The task is to find the strain along [100] under uniaxial stress that brings the mean nearest-neighbour distance of Si2GeC5 (Cm) to 1.756 Å, within 0.001 Å, with GFN1-xTB calculations in tblite 0.8.0. No settings other than -2, -1, 0, +1 and +2 % were accessible to the calculations.

At +2 %, the first run yields 1.766 Å. The value so far is too high. Since stretching a crystal usually moves its atoms apart, the next setting is 0 %, which gives 1.760 Å. Drawn through the last two runs, a straight line meets the target at about −1.3 %. The next run is at −1 %, the nearest setting, and gives 1.756 Å. This is close enough to the target, and three runs suffice.